At what strain along [001] under uniaxial stress does the mean nearest-neighbour distance of MnFe2Ni6Pd3 (Pm) come to 2.5425 Å, within a tolerance of 0.0010 Å? Calculations with MACE-MPA-0 in MACE are used to find out. For this question the available runs cover -1.5, -0.75, 0, +0.75 and +1.5 % only.

The first run, at 0 %, gives 2.5293 Å. The value so far is too low, and since stretching a crystal usually moves its atoms apart, the next setting to try is +0.75 %, which gives 2.5367 Å. A straight line through the last two runs reaches the target at about +1.34 %. The nearest available setting is +1.5 %, which gives 2.5424 Å. The value is close enough to the target of 2.5425 Å, which ends the search after three runs.